Tuning the density of NaYBi (I4/mmm) by biaxial strain in the (001) plane

At which biaxial strain in the (001) plane does NaYBi (I4/mmm) reach a density of 6.02 g/cm³, within 0.03 g/cm³? We determine this by revPBE calculations with SIESTA. Each run must use one of the settings -4.5, -3, -1.5 and 0 %. Other settings are not available.

We begin with 0 %, which yields 5.82 g/cm³. Known from physics: stretching a crystal usually lowers its density. With the current value too low, the search moves to -1.5 % and obtains 5.96 g/cm³. Since the last step moved toward the target but fell short, we continue in the same direction to -3 %, which yields 6.11 g/cm³. No available setting meets the tolerance. The target of 6.02 g/cm³ falls between the results for the neighbouring settings -3 % and -1.5 %, yet both miss it by too much. Closest is -1.5 %, which gave 5.96 g/cm³. Interpolating linearly between the two results, the target would be reached at about -2.1 %.

All of the runs discussed so far are gathered below, in the order in which they were made.

| strain (%) | density (g/cm³) |
|---|---|
| 0 | 5.82 |
| -1.5 | 5.96 |
| -3 | 6.11 |